I wanted to find the biaxial strain in the (11-20) plane at which Ni3Au3Sn2 (R-3m) has an in-plane stress of −1.6 GPa, give or take 0.1 GPa, and used PBEsol in SIESTA 5.4.2 to get there. My runs are limited to -1.5, -0.75, +0.75 and +1.5 %, with nothing in between.

I started at +1.5 % and got 0.7 GPa.
The result so far is too high, and more stretching needs more tensile stress. That points to −0.75 %, and the run there gave −0.8 GPa.
From a linear estimate on the last two runs, the target should be at about −1.95 %. I went with −1.5 %, the nearest option, and it gives −1.7 GPa.
That falls inside the tolerance, and the search took three runs in total.